# Searching over the biaxial strain in the (0001) plane for a wanted density in CdHgS2 (R3m)

We look for the biaxial strain in the (0001) plane that brings the density of CdHgS2 (R3m) to 6.169 g/cm³ (tolerance 0.020 g/cm³), calculating with Stillinger-Weber in LAMMPS. The available settings are -2.4, -1.2, 0, +1.2 and +2.4 %, and no others.

At 0 %, the result is 6.266 g/cm³. The value so far is too high. Since stretching a crystal usually lowers its density, the next setting to try is +1.2 %. It gives 6.169 g/cm³. That is within the tolerance, so the search stops here.